At what share of Lu replaced by Y does the entropy at 298 K of LuNiSb (half-Heusler) come to 33.94 J/(K·mol of atoms), within 0.08 J/(K·mol of atoms)? To find out, calculations were run with PBEsol in VASP. Calculations are available only at the settings 0, 25, 50, 75 and 100 %.

A first calculation at 50 % gives a value of 34.80 J/(K·mol of atoms).

A second point is needed, as the value is too high but one run cannot show which way to go. At 25 %, the result is 35.20 J/(K·mol of atoms).

The value moved away from the target. The search therefore turns to the other side, and a run at 75 % gives 34.37 J/(K·mol of atoms).

A further step in the same direction is needed, as the target was not yet reached. At 100 %, the result is 33.94 J/(K·mol of atoms).

The result falls within the tolerance, which ends the search after four runs.